## A crystal with a chosen formation energy among crystals of space group P-4m2 that contain phosphorus

The task is to find, among 9 crystals of space group P-4m2 that contain phosphorus, a crystal whose formation energy is -0.2133 eV/atom within 0.0200 eV/atom. Calculations with MACE-MPA-0+D3(BJ) in MACE treat one candidate after another.

Previous calculations supply the following values of mean nearest-neighbour distance:

```
candidate	mean nearest-neighbour distance (Å)
Ga2SbP	2.45
In2AsP	2.59
Al2Ga4Sb3P3	2.45
In2SbP	2.65
Al2SbP	2.45
GaIn3As2P2	2.53
In2PN	2.28
Al3BP2N2	1.95
Al2AsP	2.39
```

Earlier results for crystals of space group P-4m2 that contain phosphorus show that those with a larger mean nearest-neighbour distance mostly have a higher formation energy. This guides the choice among the candidates.

Starting with Al2SbP, we obtain a formation energy of -0.2659 eV/atom. To raise the result, we choose GaIn3As2P2, whose mean nearest-neighbour distance of 2.53 Å is larger. The calculation gives -0.2112 eV/atom. Its value matches the target of -0.2133 eV/atom within the tolerance, so this is the crystal the search looked for.